**Searching crystals of space group P3 for a given band gap**

We search 12 crystals of space group P3 for a band gap of 3.98 eV, allowing 0.20 eV. The candidates are calculated one after another with r2SCAN, using the unnamed code. The mean nearest-neighbour distance of the candidates, from earlier calculations, is as follows.

```
candidate       mean nearest-neighbour distance (Å)
Ba2ScAl3O8                                    1.921
AlGaI6O18                                     1.824
Ti3Ir3SiGe2                                   2.493
Ba2Al3FeO8                                    1.913
Ba2GaFe3O8                                    1.991
Si6Ge2Sn3C                                    2.257
MgBe4CdTe6                                    2.508
Na3S2O                                        2.081
Ba2Al3InO8                                    1.925
Ca3Ag3AsP2                                    2.774
Sc3Al3Ga2B4N12                                1.727
K4NbSbO6                                      2.168
```

Earlier results for crystals of space group P3 show that those with a larger mean nearest-neighbour distance mostly have a smaller band gap. This guides the choice.

The search starts with Ba2Al3InO8, which gives 3.45 eV.

Too low. A smaller mean nearest-neighbour distance should help, so the next candidate is AlGaI6O18, with a mean nearest-neighbour distance of 1.824 Å. It gives 3.97 eV.

The search is therefore complete after two runs, and this crystal is the answer.